There are 14 crystals that contain oxygen to choose from. The target is a volume per atom of 10.25 Å³, with a tolerance of 0.40 Å³. The candidates are calculated one after another with PBEsol in SIESTA. The table below shows the known mean atomic mass of each candidate.

| candidate | mean atomic mass (u) |
|---|---|
| SrAl2PbO6 (R32) | 44.5 |
| LuScO3 (P2_1/m) | 53.6 |
| ZrHf2SnO8 (C2/m) | 57.9 |
| HfO2 (P2_1/c) | 70.2 |
| ZnCdSeO (I2_12_12_1) | 68.2 |
| Al2O3 (Cmcm) | 20.4 |
| HfTiMo2O8 (P2) | 45.5 |
| TaNbO5 (Cmmm) | 50.6 |
| Ba2LaTaO6 (R-3) | 69.1 |
| LuGaO3 (R3m) | 58.5 |
| KLaTa2O6 (P4/mmm) | 63.6 |
| VOF (R-3m) | 28.6 |
| Hf3SnO8 (C2/m) | 65.2 |
| LuAlGa2O6 (R3) | 43.7 |

The choice of candidate follows earlier results. For crystals that contain oxygen, the mean atomic mass and the volume per atom mostly rise together. The first candidate is Ba2LaTaO6. Its volume per atom comes out as 15.96 Å³. The last result is above the target. So I looked for a lower mean atomic mass. LuAlGa2O6 has a mean atomic mass of 43.7 u and gives 10.43 Å³. The target of 10.25 Å³ is met within the tolerance. The search over crystals took two runs.